Searching crystals of the CdI2 type for a target density of states near the Fermi level

We want to find, among 12 crystals of the CdI2 type, one with a density of states near the Fermi level of 0.24 states/eV per atom, give or take 0.06 states/eV per atom. Candidates are calculated one after another with r2SCAN in GPAW 26.7.0. Before these calculations, all structures had been relaxed using PBE. For every candidate, the mean atomic mass is known in advance and is listed below.

```
candidate	mean atomic mass (u)
RhTe2	119
PdPt2	166
Al2Si	27
PdTe2	121
TiTe2	101
AuPt2	196
Ag2Au	138
Ta2N	125
Al2Cu	39
IrTe2	149
Pt2Rh	164
PtTe2	150
```

Previous results for crystals of the CdI2 type point to a trend: a higher mean atomic mass mostly comes with a higher density of states near the Fermi level. The search follows this trend.

The search begins with PtTe2, giving 0.38 states/eV per atom. Since the value is too high, a crystal with a lower mean atomic mass comes next. That is Ag2Au, at 138 u, and it yields 0.26 states/eV per atom. This crystal is the one sought, which ends the search after two runs.